The aim of this numerical experiment is to find the biaxial strain in the (001) plane at which the density of GaMo6As (Pm-3) reaches 10.212 g/cm³, within 0.030 g/cm³, using PET-MAD-S 1.6 calculations in UPET 0.3.1. The setup permits computations at -2, -1, 0, +1 and +2 %, and no further settings are included in the series.

We begin at 0 %, where the calculation yields 9.893 g/cm³. As the current result is too low and stretching a crystal usually lowers its density, the search continues on the side this indicates, with -1 %. That run gives 10.044 g/cm³. Drawing a straight line through the two most recent results, we estimate that the target is reached near -2.1 %. We therefore run at -2 %, the closest available setting, and obtain 10.200 g/cm³. The result therefore agrees with the target of 10.212 g/cm³ within the tolerance, and no further runs are needed.